Finding the thickness of a film with (110) faces that gives SiS2 (I-42d) a target minimum direct gap

This brief looks for the thickness of a film with (110) faces at which SiS2 (I-42d) has a minimum direct gap of 2.504 eV, to within 0.004 eV. The calculations use PBE and are run with Quantum ESPRESSO. For reference, the available settings are 8, 10, 12 and 14 Å, and no others.

The search starts at 10 Å, with a result of 2.495 eV.

The value is below the target, and a single run cannot tell the direction, so we try 8 Å next. The result is 2.385 eV.

The value moved away from the target. We therefore turn to 12 Å, on the other side, which gives 2.506 eV.

This falls within the tolerance, so the search is complete.